Target effective electron mass among crystals that contain strontium

It is to be determined which of 10 crystals that contain strontium reaches an effective electron mass of 0.19 mₑ, with a tolerance of 0.01 mₑ. The calculations are run one candidate at a time in SIESTA, with PW91. The band gap of each candidate, known from earlier calculations, is listed in the table below.

```
candidate	structure	band gap (eV)
Ba2SrTi3O9	Cmmm	1.73
Sr3ZrHfSnO9	Amm2	3.41
BaSrTi2O6	I4mm	1.79
SrGaSiH	P3m1	0.42
Sr4GeTe4Se	R3m	1.06
Sr2ScTaO6	P4/mmm	1.26
Sr6AlInN6	P-6	0.47
SrCaHf2O6	P4/mmm	3.64
SrZrAl2O6	P4/mmm	1.69
BaSrHfTiO6	F-43m	2.40
```

Earlier results for crystals that contain strontium show that those with a larger band gap mostly have a larger effective electron mass. This was used to guide the choice of candidates.

1. For SrCaHf2O6, the first candidate, an effective electron mass of 0.49 mₑ is calculated.
2. With the result above the target, SrZrAl2O6 is calculated next, as its band gap of 1.69 eV is smaller. This yields 0.62 mₑ.
3. The rule of thumb is not followed by SrZrAl2O6, whose result lies further from the target. Other factors than the band gap must play a part, and the search is continued. With the result above the target, Sr6AlInN6 is calculated next, as its band gap of 0.47 eV is smaller. This yields 0.19 mₑ.

Since the result lies within the tolerance of the target, the search among the crystals is ended here, after three runs.